PBEsol calculations in VASP are used to find, among 13 crystals that contain cadmium, one with a maximum zone-centre phonon frequency without LO shift of 124.74 cm⁻¹. A result within 20.00 cm⁻¹ counts as a match. Candidates are calculated one by one.

Below is the volume per atom for every candidate. These values were calculated earlier.

| candidate | volume per atom (Å³) |
|---|---|
| HgCdSe2 (P3m1) | 28.7 |
| ScInCd2O5 (P6_3/mmc) | 14.3 |
| Mg2ZnCd3O6 (P2/m) | 11.8 |
| Be3CdSeS3 (P3m1) | 17.2 |
| CdPbTe2 (Pmn2_1) | 31.0 |
| CdHg2SeS2 (Cmc2_1) | 26.4 |
| Be3CdSe3S (R3m) | 18.8 |
| SrCdAsI (Pmm2) | 40.6 |
| CdAu3Pb (P3m1) | 21.5 |
| ZnCd3Se4 (P-43m) | 26.7 |
| Mg4CdHgAs4 (Pm) | 21.4 |
| MnAlCdCu (P4mm) | 14.3 |
| CdO (zinc blende) | 16.3 |

Within crystals that contain cadmium, the maximum zone-centre phonon frequency without LO shift is mostly lower where the volume per atom is larger. Earlier results show this trend. It guides which candidate comes next. The search starts with CdO. The result is 335.89 cm⁻¹. Too high. CdHg2SeS2 is chosen next for its larger volume per atom of 26.4 Å³. The result is 281.02 cm⁻¹. The result is above the target. The next candidate should have a larger volume per atom. CdPbTe2, at 31.0 Å³, gives 119.57 cm⁻¹. This crystal is the one sought. The search ends.